At which pressure does the minimum direct gap of Li2O (antifluorite) reach 6.174 eV, within 0.050 eV? Calculations with r2SCAN in Quantum ESPRESSO answer this. Calculations are available only at the following settings: 0, 4, 8, 12 and 16 GPa.

A first calculation at 4 GPa yields 6.486 eV.

The result exceeds the target. A second run at 0 GPa, needed to find the direction, yields 6.168 eV.

With this value inside the tolerance, no further runs are needed.